Of 14 crystals of space group P3m1, one with a minimum optical phonon frequency of 16.5 cm⁻¹, within 4.0 cm⁻¹, is sought. Each candidate is calculated in turn with PET-OMat-S in UPET. The table lists the bulk modulus of each candidate as obtained in earlier calculations.

| candidate | bulk modulus (GPa) |
|---|---|
| Cd2HgTe2S | 37.8 |
| Zn2CdHgO4 | 98.0 |
| TaV2SiC2 | 219.4 |
| TiTaMoP3 | 173.3 |
| Si5Ge5C2 | 78.6 |
| CdCuS2 | 61.9 |
| Co7Cu3 | 170.7 |
| AlNiPt | 172.1 |
| Ti2TaNbCo8 | 187.7 |
| Ta3NbAl8 | 138.5 |
| In3NiAg | 68.2 |
| TaVN2 | 221.9 |
| Hg3Te2S | 36.4 |
| B3SbAsP | 121.6 |

Earlier results for crystals of space group P3m1 show that those with a higher bulk modulus mostly have a higher minimum optical phonon frequency. This guides the choice among the candidates.

1. The first candidate is In3NiAg. Its minimum optical phonon frequency: 67.9 cm⁻¹.
2. Too high, so a crystal with a lower bulk modulus is next: Hg3Te2S, with bulk modulus 36.4 GPa. It gives 18.6 cm⁻¹.

This meets the target of 16.5 cm⁻¹, so the search ends with this crystal.